## Locating the biaxial strain in its plane at which BiSb3Se6 (single layer) attains a given band gap

Calculations with PBEsol in VASP are used to locate the biaxial strain in its plane at which the band gap of BiSb3Se6 (single layer) reaches 0.510 eV to within 0.010 eV. Runs are limited to 0, +0.75, +1.5 and +2.25 %, and no intermediate settings are available.

A first calculation is made at +2.25 % and gives 0.316 eV. A value that is too low at the outermost setting leaves only one direction for the search. The next run therefore used +0.75 %, and the value obtained was 0.442 eV.

Drawing a straight line through the two most recent points gives about −0.06 % for the target. The closest setting we can use is 0 %, and it yields 0.514 eV. With this, the target of 0.510 eV is met within the tolerance, and the search stops here.

The runs described above are listed in the table below in the order in which they were carried out.

```
strain (%),band gap (eV)
2.25,0.316
0.75,0.442
0,0.514
```